## Adjustment of strain along [001] under uniaxial stress to reach a set density for MgTa2O6 (P4_2/mnm)

For MgTa2O6 (P4_2/mnm), the strain along [001] under uniaxial stress giving a density of 7.693 g/cm³, to within 0.006 g/cm³, was sought through a series of calculations with PBEsol in VASP. At no setting other than 0, +1.2, +2.4 and +3.6 % was a run possible.

A first calculation at +1.2 % yielded 7.764 g/cm³. The value so far was too high. Since stretching a crystal usually lowers its density, the next run used +2.4 %, which gave 7.727 g/cm³. A linear estimate from the last two runs gave about +3.5 %, and the calculation was therefore made at +3.6 %, the nearest setting, yielding 7.690 g/cm³. This lay within the tolerance, and no further settings were tried.

Each of the runs described above appears in the table below, in the order in which it was made.

```json
[
  {"strain (%)": 1.2, "density (g/cm³)": 7.764},
  {"strain (%)": 2.4, "density (g/cm³)": 7.727},
  {"strain (%)": 3.6, "density (g/cm³)": 7.690}
]
```